Screening crystals of two elements for a given band gap

Among 11 crystals of two elements, the search looks for a band gap of 1.40 eV, allowing 0.20 eV. Each candidate is calculated separately with PBE0 in the unnamed code. All calculations start from structures relaxed earlier with PBEsol.

The following table gives the mean atomic mass of each candidate, known before the search.

| candidate | mean atomic mass (u) |
|---|---|
| WS3 (P4/ncc) | 70.00 |
| La2O3 (Ia-3) | 65.16 |
| InS (Pnnm) | 73.44 |
| WO3 (P4/ncc) | 57.96 |
| ZnS (R3m) | 48.72 |
| GeO2 (rutile) | 34.88 |
| InSe (Pnnm) | 96.90 |
| AlP (zinc blende) | 28.98 |
| TiO2 (Pbcn) | 26.62 |
| Y2O3 (P-3m1) | 45.16 |
| WSe3 (P4/ncc) | 105.19 |

Earlier results for crystals of two elements show that those with a higher mean atomic mass mostly have a smaller band gap. This guides the choice of candidates.

1. For GeO2, the first candidate, the band gap is 4.27 eV.
2. The result exceeds the target. Next comes WS3, whose mean atomic mass is higher at 70.00 u. Result: 2.09 eV.
3. A straight line through the two latest results gives a mean atomic mass of about 81.12 u. InS comes nearest with 73.44 u, and its result is 2.19 eV.
4. The result for InS moved away from the target, against the rule of thumb. The mean atomic mass alone does not decide the outcome. The search continues. Since the value is above the target, the search moves to a higher mean atomic mass. InSe, at 96.90 u, yields 1.40 eV.

This crystal is the one sought, and the search stops after four runs.